Setting the transverse speed of sound of AgBr (rock salt) by share of Ag replaced by Li

The target is a transverse speed of sound of 1.332 km/s for AgBr (rock salt), within 0.060 km/s. I varied the share of Ag replaced by Li and calculated each setting with PET-OMAD-S in UPET 0.3.1. I can only run it at 0, 25, 75 and 100 %.

At 100 %, the first result is 2.287 km/s.

Since the first run already used a setting at the end of the range, there was nowhere to go but back. Its value had been too high. I moved to 25 %. That run gives 1.340 km/s.

That is within the tolerance, so the search stops here.